The task is to find which of 10 films with (100) faces has a surface energy of 0.475 J/m², within 0.070 J/m². For this, the surface energy of one candidate after another is calculated with PET-OMat-S+D3(BJ), using UPET. From earlier calculations, the mean nearest-neighbour distance is already available for every candidate. These values are shown below.

\begin{tabular}{lrrr}
\hline
candidate & crystal structure & film & mean nearest-neighbour distance (Å) \\
\hline
Ga2In3P5(100) & C2 & 13.5 Å & 2.43 \\
MgSb2O6(100) & P4\_2/mnm & 9.5 Å & 1.98 \\
Ga3Sb2P(100) & Imm2 & 6.2 Å & 2.46 \\
K2NiAs2(100) & Cmcm & 9.6 Å & 2.72 \\
GaInP2(100) & Pmn2\_1 & 4.0 Å & 2.37 \\
MgSiN2(100) & Pna2\_1 & 13.2 Å & 1.79 \\
ZnCd2SeS2(100) & Imm2 & 6.1 Å & 2.40 \\
Al2Ga3P5(100) & I-4m2 & 3.9 Å & 2.31 \\
In2AsN(100) & Pmn2\_1 & 7.8 Å & 2.25 \\
ScInN2(100) & C2/m & 14.5 Å & 2.21 \\
\hline
\end{tabular}

The choice of candidates can be guided by earlier results for films with (100) faces. In those, the surface energy was mostly lower when the mean nearest-neighbour distance was larger.

1. The calculation is first made for ZnCd2SeS2(100), giving 0.572 J/m².
2. The value is too high. The next candidate is therefore Ga2In3P5(100), whose mean nearest-neighbour distance of 2.43 Å is larger, and 1.197 J/m² is found for it.
3. The rule of thumb does not hold for Ga2In3P5(100): its result has moved away from the target. Other factors besides mean nearest-neighbour distance must play a part, and the search is continued. A larger mean nearest-neighbour distance should bring the value down, so K2NiAs2(100) is chosen, with 2.72 Å. Its result is 0.482 J/m².

This result lies within the tolerance, and the search among the crystals is stopped here after three runs.